Mean nearest-neighbour distance screening across crystals of space group P-4m2

Which of these 13 crystals of space group P-4m2 reaches a mean nearest-neighbour distance of 2.4875 Å, to within 0.0300 Å? Candidates were calculated one by one, PBE in the unnamed code.

The table lists the candidates and their mean atomic mass, which is known in advance.

```
candidate   mean atomic mass (u)
Si3Ge4Sn                      62
HgCdTe2                      142
Hg2TeSe                      152
Ca2MgGe2Pb                    76
Cd2TeSe                      108
Zn2TeSe                       84
CdPbTe2                      144
Hf3WO8                        71
ZrTiSe4                       76
Ga2AsP                        61
MgBe8CdCu2                    28
La2InNiSb4                   117
AlSbAs2                       75
```

Earlier results for crystals of space group P-4m2 show that those with a higher mean atomic mass mostly have a larger mean nearest-neighbour distance. That guides the choice here. I started with Zn2TeSe. Result: 2.5518 Å. Too high, so next a crystal with a lower mean atomic mass: Ca2MgGe2Pb (76 u), which gives 3.0076 Å. The rule of thumb fails for Ca2MgGe2Pb: its result is further from the target, so mean atomic mass is not all that counts. Since the value is too high, a lower mean atomic mass is needed. Ga2AsP, with 61 u, gives 2.4276 Å. A linear estimate through the last two runs gives about 63 u in mean atomic mass. The closest candidate not yet run is Si3Ge4Sn, at 62 u. It gives 2.4667 Å. This crystal meets the target within the tolerance. Total: four runs.